This entry searches for the biaxial strain in the (111) plane at which LaRu4P12 (Im-3) has a mean nearest-neighbour distance of 2.3197 Å, within 0.0020 Å. All runs use PET-OMAD-S in UPET. Runs are available only at -2.4, -1.6, -0.8 and 0 %.

At -0.8 %, the first run gives 2.3415 Å.
Current value: too high. It is known that stretching a crystal usually moves its atoms apart. That points to -1.6 %, which gives 2.3302 Å.
A straight line through the two latest runs meets the target at about -2.34 %. At -2.4 %, the nearest setting, the run gives 2.3198 Å.
That is close enough to 2.3197 Å. Search done after three runs.